**On the pressure at which LuCrO3 (Pnma) attains a set lattice parameter c**

At which pressure does the lattice parameter c of LuCrO3 (Pnma) come to 5.0975 Å, within 0.0040 Å? Calculations with PBEsol, run in the unnamed plane-wave code, are used to answer this. Only the settings 0, 3, 6 and 9 GPa can be used for runs.

The search begins at 0 GPa, which gives 5.1227 Å. The value so far is too high. Since pressure usually shortens the lattice parameters, 3 GPa was run next. It gave 5.0950 Å. With this, the target of 5.0975 Å is matched within the tolerance. The search ends here.